At which biaxial strain in the (001) plane does the volume per atom of TaV2 (cubic Laves) come to 14.752 Å³, within 0.020 Å³? This was determined from PET-OMAD-S calculations in UPET. Runs can only be performed at the following settings: 0, +1.2, +2.4 and +3.6 %.

The first run, at 0 %, gives 14.588 Å³.

The value so far is too low. Since stretching a crystal usually gives it more volume, the next run uses +2.4 %, which gives 14.886 Å³.

A linear estimate from the last two runs puts the target at about +1.3 %. The closest setting available, +1.2 %, was used and gives 14.739 Å³.

With this, the tolerance is satisfied and the search was stopped.

The runs are summarized in the following table, in chronological order.

| strain (%) | volume per atom (Å³) |
|---|---|
| 0 | 14.588 |
| 2.4 | 14.886 |
| 1.2 | 14.739 |